At which biaxial strain in the (110) plane does the volume per atom of BP (zinc blende) reach 11.48 Å³, within 0.02 Å³? I ran r2SCAN calculations in VASP to find out. Calculations were possible at -0.75, 0, +0.75 and +1.5 %, and at no other settings.

First run at 0 %: 11.64 Å³. The value so far is too high. Since stretching a crystal usually gives it more volume, the next run goes to -0.75 %, which gives 11.48 Å³. Good enough. The search ends here, after two runs in total.